Here the goal is a density of 3.663 g/cm³ for NaAs3H2O9 (P-1), within 0.004 g/cm³, and the setting to vary is biaxial strain in the (001) plane. All runs use SevenNet-l3i5+D3(BJ) in SevenNet. Settings other than -1, -0.5, 0, +0.5 and +1 % could not be run, so only those values are covered.

The first run, at 0 %, gives 3.703 g/cm³. The value so far is too high. Since stretching a crystal usually lowers its density, the next setting to try is +1 %, which gave 3.664 g/cm³. With that, the target is met within tolerance and no further runs are needed.